One of 16 crystals that contain zinc with a volume per atom of 26.635 Å³, within a tolerance of 0.600 Å³, is sought. The candidates are calculated in turn with PET-OMat-S, using UPET. The candidates are listed below together with their mean atomic mass, which is already known.

\begin{tabular}{lrr}
\hline
candidate & structure & mean atomic mass (u) \\
\hline
Zn4TeO3 & P-43m & 54.64 \\
Hf3TiZnAu & Cm & 140.95 \\
Zn3Ga2Pt3 & Pm & 115.10 \\
Zn4Be4SeS7 & P3m1 & 37.56 \\
ZnAg6Si & Pmm2 & 92.59 \\
MnZnCdSe3 & Imm2 & 78.27 \\
TiZnNiO4 & Imma & 33.71 \\
Zn8SeS7 & P3m1 & 51.65 \\
ZnO & rock salt & 40.69 \\
TiZnN2 & P3m1 & 35.32 \\
ErZn & CsCl type & 116.32 \\
MgZn3O4 & P-43m & 35.56 \\
Zn4SeS3 & Pm & 54.58 \\
Mg2ZnCdO4 & P-4m2 & 36.30 \\
Zn2CdHgSe4 & P-42m & 94.96 \\
ZnHgPbTe3 & Imm2 & 142.66 \\
\hline
\end{tabular}

In earlier results for crystals that contain zinc, the volume per atom mostly rises with the mean atomic mass, a higher mean atomic mass going with a larger volume per atom. This trend guides the selection. The first candidate is ZnHgPbTe3, for which a volume per atom of 37.815 Å³ is obtained. To lower the result, a crystal with a lower mean atomic mass is required, and MnZnCdSe3, with 78.27 u, is selected. It gives 26.290 Å³. The result lies within the tolerance of the target, so this is the crystal that was looked for, and the search is concluded after two runs.